**Screening crystals of three elements for a wanted density**

Goal: among 12 crystals of three elements, find one with a density of 7.8 g/cm³ (tolerance 0.2 g/cm³). Each candidate is calculated separately in MACE at the MACE-MPA-0 level. For each candidate the table gives the mean atomic mass, which is known beforehand.

| candidate | structure | mean atomic mass (u) |
|---|---|---|
| Lu3InN4 | C2/m | 87 |
| ZnSiPb | P6_3/mmc | 100 |
| In2Fe3Mo3 | R-3m | 86 |
| Hf3SiO8 | Immm | 58 |
| Sc3Al2N5 | Immm | 26 |
| GeSnO2 | R-3m | 56 |
| ZnFe2B2 | Cmmm | 40 |
| CuGe3Te4 | Cmmm | 99 |
| AlInO3 | Imma | 38 |
| MgCo7O8 | P3m1 | 35 |
| ZrHf2C3 | Immm | 81 |
| HfTi2C3 | I4/mmm | 52 |

For crystals of three elements, earlier results link a higher mean atomic mass with a higher density in most cases. Candidates are picked with this in mind.

The first calculation, for AlInO3, gives 6.1 g/cm³. To bring the value up, Hf3SiO8 is chosen (mean atomic mass 58 u, higher). Result: 8.3 g/cm³. The last two results, joined by a straight line, point to a mean atomic mass of about 53 u. Taking HfTi2C3, at 52 u, gives 7.7 g/cm³. That matches. Search done after three runs.